**A search of crystals of space group P3m1 for a prescribed effective hole mass**

One of 9 crystals of space group P3m1 is to be identified whose effective hole mass comes to 0.7 mₑ, within 0.1 mₑ. The candidates are calculated in turn with SCAN in GPAW 26.7.0. Structural relaxation preceded the calculations and was carried out with PBEsol.

For each candidate, the table below gives the minimum direct gap obtained in previous calculations.

| candidate | minimum direct gap (eV) |
|---|---|
| Al2BAs2P | 0.903 |
| Al2GaBN4 | 3.986 |
| Zn4TeSeS2 | 0.687 |
| BeCdSeS | 1.501 |
| YAlN2 | 2.898 |
| Al4Ga2As5P | 1.386 |
| Zn3BeS4 | 3.227 |
| Al3P2N | 0.479 |
| Al2InAs2P | 1.372 |

Among crystals of space group P3m1, a larger minimum direct gap has mostly gone with a larger effective hole mass in earlier results, and the choice is made accordingly.

1. The search begins with Zn3BeS4. Its effective hole mass is 0.5 mₑ.
2. Too low a result calls for a larger minimum direct gap. The candidate Al2GaBN4, at 3.986 eV, gives 0.7 mₑ.

With this result the search among the crystals is complete, after two runs.